## Biaxial strain in the (001) plane as a handle on the minimum direct gap of WMo3O12 (Pm)

The question is at which biaxial strain in the (001) plane the minimum direct gap of WMo3O12 (Pm) reaches 2.373 eV, within 0.020 eV. I answered it with PBE calculations in CP2K. For the geometries, I used structures that had already been relaxed with rev-vdW-DF2, a different method. We can only run at -0.75, 0, +0.75 and +1.5 %, which means the closest match among those is the best we can report.

At 0 %, the first calculation comes out at 2.180 eV. Too low. With only one point it isn't clear which way to move, so I tried +1.5 % next and got 2.383 eV. That sits within the tolerance of the target, so no further runs are needed. Total: two runs.